Here the task is to pick, out of 14 films with (110) faces that contain platinum, one whose work function is 3.83 eV, within 0.06 eV. Each candidate is run separately with PBEsol in VASP. The table below lists the mean nearest-neighbour distance of each candidate, as known from earlier calculations.

```
candidate       crystal structure                     film  mean nearest-neighbour distance (Å)
Co2CuPt(110)                 Pmmm                    8.4 Å                                2.449
ZnCuPt2(110)              Heusler                    8.5 Å                                2.581
Fe2NiPt(110)                 Pmmm                    6.4 Å                                2.480
FeNiPt2(110)                 Pmmm                    6.5 Å                                2.579
Fe3CoNiPt(110)               P4mm                    7.5 Å                                2.414
Co3Pt2Si4(110)                  –  11 Å, Pt at the surface                                2.274
LiLu2Pt(110)              Heusler                    7.2 Å                                2.873
AlGaPt2(110)                    –   9 Å, Ga at the surface                                2.575
HgPtSn(110)          half-Heusler                   11.3 Å                                2.747
Al3NiPtRh(110)               P4mm                    4.1 Å                                2.510
Mg2AgPt(110)               P4/mmm                    6.6 Å                                2.683
Al3CoPtIr(110)               P4mm                    6.1 Å                                2.513
YCdPt(110)                   I4mm                   10.3 Å                                2.838
CoPt(110)                       –  11 Å, Pt at the surface                                2.561
```

To pick the next candidate, it helps that earlier results for films with (110) faces that contain platinum show the work function mostly falling as the mean nearest-neighbour distance rises: a larger mean nearest-neighbour distance tends to mean a smaller work function.

First up is Fe2NiPt(110), which gives 5.12 eV.

That is too high, so a crystal with a larger mean nearest-neighbour distance comes next: YCdPt(110), whose mean nearest-neighbour distance is 2.838 Å. It gives 3.84 eV.

This crystal matches 3.83 eV within tolerance, which ends the search.